Finding a crystal with a chosen ionisation energy among films with (0001) faces

Calculations with HSEsol in VASP are used to find which of 8 films with (0001) faces reaches an ionisation energy of 4.6 eV, within 0.1 eV. We go through the candidates one by one. These results rest on structures relaxed with r2SCAN, which is another method than the one used here. We start from values found in earlier calculations. The following table gives the band gap for each candidate.

| candidate | crystal structure | film | band gap (eV) |
|---|---|---|---|
| Y2O3(0001) | P-3m1 | 17.4 Å | 5.624 |
| ScInO3(0001) | R-3 | 19.1 Å | 4.463 |
| C(0001) | P6_3/mmc | 8.3 Å, H-capped | 3.424 |
| GeO2(0001) | P3_221 | 5.7 Å | 3.810 |
| Sn3N4(0001) | P6_3/m | 8.6 Å | 0.952 |
| Na3Bi(0001) | P6_3/mmc | 14.4 Å | 0.453 |
| Te(0001) | P3_121 | 6.0 Å | 0.529 |
| Ge(0001) | P6_3/mmc | 20.0 Å, H-capped | 0.758 |

We can make use of earlier results for films with (0001) faces. In those, the band gap and the ionisation energy mostly rise together, so a larger band gap points to a higher ionisation energy.

We start the search with Sn3N4(0001) and obtain 6.5 eV.

Too high. To bring the value down, we move to a smaller band gap. The next candidate is Na3Bi(0001) with 0.453 eV, and it gives 3.2 eV.

Drawing a straight line through the last two results, we expect the target near a band gap of 0.665 eV. The closest remaining candidate is Ge(0001) at 0.758 eV, and it gives 4.6 eV.

That value is near enough to the target, and we stop here with this crystal.